This search looked for the pressure that gave Cd2SnTeSe2 (P3m1) a lattice parameter c of 10.08 Å, within 0.02 Å. The lattice parameter c was calculated with PBEsol, using VASP. We were able to run the calculations at 0, 1.5, 3, 4.5 and 6 GPa and at no other settings.

At 1.5 GPa, the first calculation gave 10.01 Å.

At this point the value was too low. From physics, pressure usually shortens the lattice parameters. Following this, 0 GPa was run next and gave 10.09 Å.

The result was within the tolerance, and the search ended here after two runs.

Interpolating between the runs, exactly 10.08 Å would have been reached at about 0.19 GPa.